### Screening crystals of three elements by median optical transition energy

Which of 10 crystals of three elements has a median optical transition energy of 6.63 eV, within 0.20 eV? We calculate the median optical transition energy with PBEsol in GPAW, one candidate at a time. From earlier calculations, the candidates have the following band gaps:

<table>
<tr><th>candidate</th><th>band gap (eV)</th></tr>
<tr><td>In6FeOs (Pmn2_1)</td><td>0.2</td></tr>
<tr><td>GaCuSe2 (I-42d)</td><td>0.1</td></tr>
<tr><td>MgPbP2 (I-42d)</td><td>0.4</td></tr>
<tr><td>KNbO3 (R3m)</td><td>2.3</td></tr>
<tr><td>LuYO3 (Pnma)</td><td>4.2</td></tr>
<tr><td>Ba3As2S8 (P-3m1)</td><td>0.8</td></tr>
<tr><td>TiSnF6 (Fm-3m)</td><td>2.5</td></tr>
<tr><td>KCdF3 (cubic perovskite)</td><td>2.9</td></tr>
<tr><td>Ta2ZnO6 (P4_2/mnm)</td><td>2.8</td></tr>
<tr><td>Si5SnN8 (Pm)</td><td>3.0</td></tr>
</table>

The choice follows a trend seen in earlier results for crystals of three elements. Those with a larger band gap mostly have a higher median optical transition energy.

We start with MgPbP2. Its median optical transition energy comes out as 2.67 eV. That is too low, so the next candidate has a larger band gap: TiSnF6, at 2.5 eV. It gives 5.85 eV. From a straight line through the last two points, the target falls at a band gap of about 3.0 eV. We take Si5SnN8 (3.0 eV), the nearest one left, and get 8.78 eV. A linear estimate points to a band gap of roughly 2.6 eV. The closest remaining candidate is Ta2ZnO6, with 2.8 eV. It yields 6.58 eV. The result matches the target of 6.63 eV within the tolerance. This is the crystal the search looks for.